In this example, the question is at which pressure the band gap of Mg2Zn3O5 (R3m) reaches 1.53 eV, within 0.01 eV. To answer it, we run calculations with vdW-DF2 in SIESTA 5.4.2. Keep in mind that runs can only be done at the following settings: 0, 2, 4, 6 and 8 GPa.

Starting at 8 GPa, the result is 1.66 eV. With the first run at the end of the range and its value too high, the settings on one side are all that is left. The run with 6 GPa gives 1.62 eV.

From the last two runs, a linear estimate puts the target at roughly 1.5 GPa. We take 2 GPa, the nearest available setting, and obtain 1.53 eV. Here the result matches the target of 1.53 eV within the tolerance, and the search ends.